Calculations with MS1 in VASP determine the strain along [110] under uniaxial stress at which the transverse strain of Si (diamond) comes to 0.441 %, within 0.050 %. The accessible settings are limited to -2.4, -1.2, +1.2 and +2.4 %.

A first run at +1.2 % yields −0.231 %. So far the value is too low, and a crystal that is stretched in one direction usually shrinks across it. This points to −2.4 %, which gives 0.462 %. The result is within the tolerance, so the search stops here, after two runs. Exactly 0.441 % lies at about −2.29 %, by interpolation between runs.